Problem: at which biaxial strain in the (001) plane does the density of Sn2SeS3 (P2_1/m) reach 4.99 g/cm³, to within 0.01 g/cm³? This is answered by calculations with PBE+D3(BJ) in VASP 6.6.1. Calculations can only be run at the following settings: -2.25, -1.5, -0.75 and 0 %.

At -0.75 % the result is 4.94 g/cm³. So far the result is too low, and stretching a crystal usually lowers its density. This points to -2.25 %, where we obtain 5.03 g/cm³. A linear estimate from the last two runs puts the target near -1.58 %. We take the closest setting, -1.5 %, and obtain 4.98 g/cm³. This is within the tolerance of the target, so the search ends here.